This section searches for the pressure at which CuH4Cl2O2 (Pmna) has a density of 2.889 g/cm³, within 0.030 g/cm³. The runs use r2SCAN+D3(BJ) in VASP 6.6.1. The data set covers 0, 2.5, 5 and 7.5 GPa and no intermediate settings.

The first run, at 0 GPa, gives 2.669 g/cm³. So far the result is too low, and pressure raises the density. This points to 2.5 GPa as the next setting. It gives 2.898 g/cm³. That result is close enough to 2.889 g/cm³, and the search stops after two runs. By interpolation, the setting for exactly 2.889 g/cm³ is about 2.40 GPa.